Screening crystals that contain germanium for a chosen minimum direct gap

The task: among 9 crystals that contain germanium, find one with a minimum direct gap of 3.4 eV, give or take 0.2 eV. Each candidate is calculated separately with G0W0@PBEsol, using VASP. All crystal structures were first relaxed with PBEsol, and the calculations were then done on those structures. For every candidate the mean atomic mass is already known. Here it is:

| candidate | structure | mean atomic mass (u) |
|---|---|---|
| ZrHfGeSnO8 | Pm | 49 |
| SiGeO4 | Cmmm | 27 |
| SiGe | R-3m | 50 |
| Si2GeO6 | C2 | 25 |
| GeO2 | Fd-3m | 35 |
| HfGeO4 | Cmmm | 53 |
| SiGe | Pmma | 50 |
| Hf2GeSnO8 | P2/m | 56 |
| GeTe | rock salt | 100 |

For crystals that contain germanium, earlier results show the mean atomic mass and the minimum direct gap mostly moving in opposite directions, so a higher mean atomic mass suggests a smaller minimum direct gap. That guides our choice.

Starting with SiGeO4, we get 5.6 eV. Since the result exceeds the target, the next candidate has a higher mean atomic mass. This is ZrHfGeSnO8 (49 u), which gives 3.8 eV. Drawing a straight line through the last two points, we expect the target near a mean atomic mass of 54 u. The closest candidate left is HfGeO4, at 53 u. Its result is 3.4 eV. This crystal fits the target, and the search is done.